Among 12 bismuth-doped crystals, I searched for one whose change in volume per atom equals 0.5 % to within 0.1 %, using PBEsol calculations in VASP 6.6.1, one candidate at a time. The distance to the site's neighbours of each candidate is known from earlier calculations and is listed below.

```
candidate    crystal structure                      defect  mean distance to neighbours (Å)
SiGe2Pb                    R3m  Bi-doped, cell of 28 atoms                             2.73
GeSb2Te2Se2               R-3m  Bi-doped, cell of 28 atoms                             3.03
Cs2SnI6                  Fm-3m  Bi-doped, cell of 36 atoms                             3.05
MgSnSb2                    R3m  Bi-doped, cell of 28 atoms                             3.03
SiGe4Sn3                    Cm  Bi-doped, cell of 32 atoms                             2.79
ZnGeN2                     R3m  Bi-doped, cell of 28 atoms                             2.31
SnGeSiC                   P3m1  Bi-doped, cell of 36 atoms                             2.46
PtTeS                     P3m1  Bi-doped, cell of 27 atoms                             2.74
Co3Sn2S2                  R-3m  Bi-doped, cell of 28 atoms                             2.75
LaAlO3                    Imma  Bi-doped, cell of 40 atoms                             2.68
SiS2                    P2_1/c  Bi-doped, cell of 36 atoms                             2.62
Si2Ge3C                   P3m1  Bi-doped, cell of 24 atoms                             2.62
```

In earlier results for bismuth-doped crystals, the ones whose distance to the site's neighbours is larger mostly have a change in volume per atom that is smaller. This trend, which I apply only within bismuth-doped crystals, guided the choice.

1. Starting with Bi-doped SiGe2Pb, I obtain 0.8 %.
2. The value is above the target. Moving to a larger distance to the site's neighbours, I calculated Bi-doped SiGe4Sn3, whose distance to the site's neighbours is 2.79 Å, and found 1.0 %.
3. The result of Bi-doped SiGe4Sn3 departs from the expected trend and moves away from the target, so more than the distance to the site's neighbours is involved. The search went on. To bring the result down, I turned to Bi-doped GeSb2Te2Se2, which has a larger distance to the site's neighbours of 3.03 Å. Its result is 1.4 %.
4. This does not follow the rule of thumb: Bi-doped GeSb2Te2Se2 lies further from the target. The distance to the site's neighbours alone therefore does not decide the result, and I continued. Since the result exceeds the target, the next candidate has a larger distance to the site's neighbours. I took Bi-doped Cs2SnI6 (3.05 Å) and obtained 0.6 %.

That is within the tolerance of the target, and I stopped the search at this crystal.